This search covers 13 films with (010) faces. The target work function is 3.85 eV, with a tolerance of 0.05 eV. One candidate at a time is calculated with PBE, using the unnamed plane-wave code. The following table lists the mean nearest-neighbour distance of the candidates. Each value is taken from earlier calculations.

<table>
<tr><th>candidate</th><th>crystal structure</th><th>film</th><th>mean nearest-neighbour distance (Å)</th></tr>
<tr><td>Sr4In2PN(010)</td><td>Amm2</td><td>7.9 Å</td><td>2.714</td></tr>
<tr><td>Hf2CN(010)</td><td>C2/m</td><td>4.9 Å</td><td>2.233</td></tr>
<tr><td>Rb2NiTe2(010)</td><td>Immm</td><td>16.3 Å</td><td>2.955</td></tr>
<tr><td>Mg2PdPt(010)</td><td>C2/m</td><td>4.5 Å</td><td>2.680</td></tr>
<tr><td>TaNb2N3(010)</td><td>Amm2</td><td>4.4 Å</td><td>2.115</td></tr>
<tr><td>CoAs(010)</td><td>Pnma</td><td>3.5 Å</td><td>2.326</td></tr>
<tr><td>Fe3Co(010)</td><td>–</td><td>8 Å, Co at the surface</td><td>2.427</td></tr>
<tr><td>Ti2SiGe(010)</td><td>C2/m</td><td>3.7 Å</td><td>2.626</td></tr>
<tr><td>CaSb2(010)</td><td>P2_1/m</td><td>8.6 Å</td><td>3.009</td></tr>
<tr><td>ScAl3Ga2N6(010)</td><td>C2/m</td><td>4.5 Å</td><td>2.038</td></tr>
<tr><td>LuRuB4(010)</td><td>Pbam</td><td>11.4 Å</td><td>1.952</td></tr>
<tr><td>FeB(010)</td><td>–</td><td>7 Å, Fe at the surface</td><td>1.932</td></tr>
<tr><td>Fe3Ni2(010)</td><td>Fmmm</td><td>5.7 Å</td><td>2.434</td></tr>
</table>

We use a rule from earlier results for films with (010) faces. In these crystals, the work function mostly falls as the mean nearest-neighbour distance rises. So a larger mean nearest-neighbour distance points to a smaller work function. First, ScAl3Ga2N6(010) is calculated. Its work function is 4.70 eV. This is above the target. A larger mean nearest-neighbour distance should help. Fe3Co(010) has a mean nearest-neighbour distance of 2.427 Å, and its result is 4.83 eV. Fe3Co(010) did not bring the value closer to the target. The rule of thumb fails in this case. So the mean nearest-neighbour distance does not settle everything. We go on with the search. Since the result is too high, the next candidate has a larger mean nearest-neighbour distance. It is Rb2NiTe2(010), whose mean nearest-neighbour distance is 2.955 Å. The calculation gives 3.55 eV. A linear estimate suggests a mean nearest-neighbour distance of about 2.831 Å. No remaining candidate is closer to this than Sr4In2PN(010), at 2.714 Å. The calculation gives 2.85 eV. The result for Sr4In2PN(010) moved away from the target. This goes against the rule of thumb. So the mean nearest-neighbour distance is not all that counts. The search goes on. Since the result is too low, the next candidate has a smaller mean nearest-neighbour distance. It is Fe3Ni2(010), whose mean nearest-neighbour distance is 2.434 Å. The calculation gives 4.72 eV. A straight line through the last two results puts the target at a mean nearest-neighbour distance of about 2.564 Å. Among the remaining candidates, Ti2SiGe(010) comes nearest, at 2.626 Å. It gives 3.82 eV. This is within the tolerance of the target. This crystal is the one we were looking for.